We search among 12 crystals of two elements for one with a mean nearest-neighbour distance of 2.4785 Å. A difference of 0.0300 Å is allowed. Each candidate is calculated in turn with PET-OMat-S in UPET 0.3.1. Each candidate's mean atomic mass is known in advance. It is listed below.

```
candidate   structure  mean atomic mass (u)
CoOs        CsCl type                 124.6
HfMo        CsCl type                 137.2
Al2O3            Ia-3                  20.4
IrP3             Im-3                  71.3
In3Cd        P6_3/mmc                 114.2
Pt2Si            Pnma                 139.4
ZrO2             Pbca                  41.1
CdS          wurtzite                  72.2
VGe             P2_13                  61.8
Ta3Cu      Cu3Au type                 151.6
Al7Cu           P-6m2                  31.6
LuRu        CsCl type                 138.0
```

Among crystals of two elements, a higher mean atomic mass mostly goes with a larger mean nearest-neighbour distance. Earlier results show this. It guides our choice.

First we calculate CdS. Its mean nearest-neighbour distance is 2.5703 Å. Too high. We need a lower mean atomic mass, so we take VGe (61.8 u). It gives 2.4685 Å. The result is close enough to 2.4785 Å, and the search stops here.